Pressure required for a chosen density in AgAuBr2 (P3m1)

The aim is to find the pressure at which AgAuBr2 (P3m1) has a density of 7.830 g/cm³ to within 0.030 g/cm³, using PBE+D3(BJ) in VASP. Only 0, 0.5, 1, 1.5 and 2 GPa can be used as settings for the runs.

The first run, at 0 GPa, gives 7.307 g/cm³. The current value is too low. As pressure raises the density, 0.5 GPa is the sensible next step, and it gives 7.465 g/cm³. Drawing a straight line through the last two results suggests about 1.66 GPa. The nearest setting we can use is 1.5 GPa, giving 7.735 g/cm³. Linearly, the target should lie near 1.85 GPa. The closest setting available is 2 GPa, and it gives 7.847 g/cm³. That falls within the tolerance, which ends the search after four runs.